The task: find one of 12 films with (010) faces whose ionisation energy is 9.013 eV, within 0.100 eV. We calculate candidates one by one with HSE06@PBE in GPAW 26.7.0. The geometries are those relaxed with PBEsol, not with the method used for the values.

Earlier calculations give the band gap of each candidate. The table lists them.

```
candidate        crystal structure                   film  band gap (eV)
GaIn3As2P2(010)                 Cm                  4.2 Å           2.28
GeSnO4(010)                 P2_1/c                  9.8 Å           2.78
SiGe5(010)                    Imm2       18.0 Å, H-capped           1.18
ZrGeO4(010)                   Cmmm                 13.4 Å           3.10
AgBi2S3Br(010)              P2_1/m                  8.0 Å           1.78
HfGeO4(010)                 P2_1/m                  5.8 Å           6.20
Hf2WO6(010)                      –  8 Å, W at the surface           2.85
AlGaAsP(010)                Pmc2_1                 13.6 Å           1.70
MgZn3O4(010)                    Cm                  6.5 Å           3.56
PbF2(010)                     Pnma                  7.7 Å           5.70
HfSiO4(010)                   Cmmm                  6.5 Å           4.00
ZnSiS3(010)                     Cc                 22.2 Å           2.75
```

Earlier results for films with (010) faces show that those with a larger band gap mostly have a higher ionisation energy. We use this to guide the choice. The first candidate is ZnSiS3(010). Its ionisation energy comes out as 6.678 eV. The result lies below the target. The next candidate needs a larger band gap. We take PbF2(010) (5.70 eV) and get 7.644 eV. Too low. HfGeO4(010) has a larger band gap, 6.20 eV. Its result is 9.030 eV. This is within the tolerance of the target, and the search stops after three runs.